We search 14 crystals that contain magnesium for a minimum direct gap of 1.4 eV, allowing a deviation of 0.2 eV. The calculations, one candidate at a time, use G0W0@PBE in ABINIT. All calculations start from structures that were relaxed with PBE in a previous step. We can use the mean atomic mass, which is already known for all candidates, and which the table below lists.

```
candidate,structure,mean atomic mass (u)
CaMg2N2,P-3m1,23.3
SrMg2Bi2,P-3m1,110.8
MgTiO3,P4mm,24.0
MgO,wurtzite,20.2
SrMg2Sb2,P-3m1,76.0
MgO,P6_3/mmc,20.2
MgZnTe2,P-4m2,86.2
MgHgS2,P3m1,72.3
MgCd2O3,P-3m1,49.5
Mg3TeSeS,P3m1,51.9
MgZn2SeS2,P3m1,49.7
CaMgAsI,Pmm2,66.6
KMgSb,P4/nmm,61.7
Mg2ZnO3,P-3m1,27.0
```

Among crystals that contain magnesium, earlier results show that the minimum direct gap is mostly smaller when the mean atomic mass is higher, which gives us a sensible order in which to test the candidates.

We start with CaMg2N2, whose minimum direct gap comes out as 3.0 eV.

Too high. A crystal with a higher mean atomic mass should bring us closer, so we try Mg3TeSeS with 51.9 u, which gives 2.6 eV.

Because the value is above the target, we look for a higher mean atomic mass and take MgHgS2 (72.3 u). Its result is 1.4 eV.

With this result the search is over, because this crystal is the one being sought.